# Matching a target band gap across crystals of space group I-4m2 that contain phosphorus

This search asks which of 13 crystals of space group I-4m2 that contain phosphorus has a band gap of 2.33 eV, within 0.08 eV. We calculate the band gap with HSE06 in VASP, one candidate at a time. The crystal structures come from an earlier relaxation with PBE. The following table gives the known mean atomic mass for all candidates.

| candidate | mean atomic mass (u) |
|---|---|
| In5As4P | 90.5 |
| Al4GaP5 | 33.3 |
| GaIn2As2P | 80.0 |
| Al5As2P3 | 37.8 |
| Ga3AsP2 | 57.7 |
| Al2GaP2N | 33.3 |
| Ga5As4P | 67.9 |
| Ga3Sb2P | 80.6 |
| Al3Ga2P5 | 37.5 |
| GaP | 50.3 |
| AlIn2SbP2 | 73.4 |
| Al5As4P | 46.6 |
| GaInSbP | 84.3 |

This trend holds for crystals of space group I-4m2 that contain phosphorus in earlier results: as the mean atomic mass gets higher, the band gap mostly gets smaller. It guides which candidate comes next.

1. The first candidate is Ga5As4P, with a band gap of 1.27 eV.
2. The result falls short of the target. We pick Al5As2P3, with a lower mean atomic mass of 37.8 u, and obtain 2.16 eV.
3. To raise the value, the next candidate is Al4GaP5, with a lower mean atomic mass of 33.3 u. It gives 2.33 eV.

This crystal meets the target, and the search ends.